The question here is at which biaxial strain in its plane the mean nearest-neighbour distance of Ge2CO2 (single layer) reaches 1.824 Å, within 0.002 Å. We'll answer it with PBEsol calculations in VASP. The runs are limited to -3, -1.5, 0, +1.5 and +3 %, with nothing in between.

First try: 0 %, which gives 1.835 Å. The value so far is too high, and we know that stretching a crystal usually moves its atoms apart. That points us to -1.5 %, which gives 1.827 Å. Good direction, so we keep going to -3 %, which gives 1.818 Å. At this point there's nothing left to try: -3 % and -1.5 % are neighbours, 1.824 Å lies between their results, and both are outside the tolerance. The nearer one is -1.5 %, giving 1.827 Å. A linear estimate places the target at about -2.0 %.